Target electron affinity within films with (11-20) faces

Task: among 9 films with (11-20) faces, find one with an electron affinity of 4.482 eV to within 0.060 eV. Candidates are calculated one after another with r2SCAN in the unnamed plane-wave code. All geometries had been relaxed with PBEsol before this step.

Below is the band gap per candidate, as found in earlier calculations.

```
candidate          crystal structure             film  band gap (eV)
GaIn2As3(11-20)                 P3m1            6.3 Å          0.602
Ge3Pb(11-20)                    P3m1            4.2 Å          0.539
Ge3Sn(11-20)                    P3m1  6.2 Å, H-capped          2.042
InCuSe2(11-20)                   R3m            6.1 Å          0.421
In2AgAuO4(11-20)               P-6m2            6.6 Å          0.155
Zn2Cd2TeS3(11-20)               P3m1           10.1 Å          1.630
YScInN3(11-20)                  P3m1            6.6 Å          1.192
TaSiC2(11-20)                    R3m            6.4 Å          0.310
GaIn2Sb3(11-20)                 P3m1            9.0 Å          0.899
```

Earlier results for films with (11-20) faces show that those with a larger band gap mostly have a smaller electron affinity, which helps pick the next candidate. The first run is TaSiC2(11-20), giving 4.041 eV. Too low, so we chose In2AgAuO4(11-20), with a smaller band gap of 0.155 eV. It gives 4.524 eV. This is the crystal we were looking for, found after two runs.